# Searching crystals that contain cadmium for a target band gap

One at a time, 9 crystals that contain cadmium are calculated with RPBE in Elk until one gives a band gap of 1.2 eV within 0.1 eV. Geometry relaxation had been carried out with PBEsol before these calculations. For every candidate, mean atomic mass is known in advance:

```
candidate	mean atomic mass (u)
CsCdF3 (cubic perovskite)	60.5
CdAg (CsCl type)	110.1
Cd4Se3S (P-43m)	89.8
CdSe (wurtzite)	95.7
CdTe (zinc blende)	120.0
ZnCdSeS (Pmm2)	72.2
Cd2PI (R3m)	95.7
Cd4TeSe2S (P-42m)	95.9
Cd4Te3S (P-43m)	108.1
```

For crystals that contain cadmium, earlier results show that a higher mean atomic mass mostly goes with a smaller band gap. This trend guides the choice of the next candidate.

Starting with Cd4Se3S yields 0.9 eV.

A lower mean atomic mass is needed, and ZnCdSeS (72.2 u) is calculated next, returning 1.2 eV.

The result matches the target of 1.2 eV, so this crystal is the one sought.